## Finding the share of Ag replaced by Na that gives CuAgCl2 (P3m1) a chosen mean nearest-neighbour distance

For CuAgCl2 (P3m1), the question is which share of Ag replaced by Na brings the mean nearest-neighbour distance to 2.364 Å within 0.003 Å. Calculations with PBEsol in Quantum ESPRESSO were used to find out. The calculations were limited to the settings 0, 33.3, 66.7 and 100 %. Any answer therefore refers to one of these values rather than to a point in between.

Starting at 0 % gives a value of 2.322 Å. The first run used the setting at one end of the available range, and the value it gave was too low. This meant that only the settings on one side of it were left to try, so the next run used 66.7 %, which gave 2.365 Å. This lies close enough to the target of 2.364 Å, and the search was therefore stopped after two runs. Interpolation between the runs places exactly 2.364 Å at about 65.1 %.